# On the pressure at which Zr2TiVSi4 (Pmm2) attains a set lattice parameter a

Target: a lattice parameter a of 3.591 Å for Zr2TiVSi4 (Pmm2), within 0.002 Å, reached by adjusting the pressure. Each run is an r2SCAN calculation in VASP 6.6.1. Runs are restricted to the settings 0, 3, 6, 9 and 12 GPa.

The search begins at 0 GPa, which gives 3.618 Å.

The value so far is too high. Since pressure usually shortens the lattice parameters, 3 GPa was run next. It gave 3.604 Å.

A straight line through the last two runs reaches the target at about 5.8 GPa. The nearest available setting, 6 GPa, gives 3.591 Å.

This is within the tolerance of the target, and the search ends.